The task is to find, among 13 films that contain sulfur, one with an electron affinity of 3.7 eV within 0.1 eV. Candidates are calculated one by one with PBEsol in GPAW. The geometries used here had been relaxed with PBE. The following table lists the band gap for every candidate, taken from earlier calculations.

| candidate | crystal structure | film | band gap (eV) |
|---|---|---|---|
| ZrGeSO3(001) | – | 11 Å, S at the surface | 1.0 |
| SnS(010) | Pnma | 8.1 Å | 1.0 |
| Cd2TeS(11-20) | R3m | 6.7 Å | 1.4 |
| Ge3SO5(001) | – | 11 Å, S at the surface | 1.6 |
| In2SeS(100) | Pmn2_1 | 8.2 Å | 1.3 |
| PtS(101) | P4_2/mmc | 15.3 Å | 0.3 |
| MnCdS2(100) | Pmn2_1 | 4.1 Å | 1.1 |
| Zn2Cd3S5(010) | Cm | 8.1 Å | 1.8 |
| ZnSO4(100) | I-4 | 10.0 Å | 4.3 |
| PbS(001) | rock salt | 18.1 Å | 1.0 |
| LaLuS3(100) | P2_1/m | 20.6 Å | 1.9 |
| Zn3Be3Se2S4(010) | Cm | 16.8 Å | 2.8 |
| Zn4SeS3(10-10) | – | 13 Å, Se at the surface | 1.7 |

The search is guided by a trend seen in earlier results for films that contain sulfur: where the band gap is larger, the electron affinity is mostly smaller.

The calculation for SnS(010) comes first and yields 4.1 eV.

Since the value lies above the target, Zn4SeS3(10-10) is chosen next for its larger band gap of 1.7 eV. It yields 3.9 eV.

The last two results, joined by a straight line, call for a band gap near 2.4 eV. Among those left, Zn3Be3Se2S4(010) (2.8 eV) is closest. It gives 3.3 eV.

By a linear estimate, the target lies at a band gap of about 2.1 eV. The next candidate is LaLuS3(100), nearest at 1.9 eV, with a result of 3.7 eV.

This is the crystal that was looked for, and the search stops here.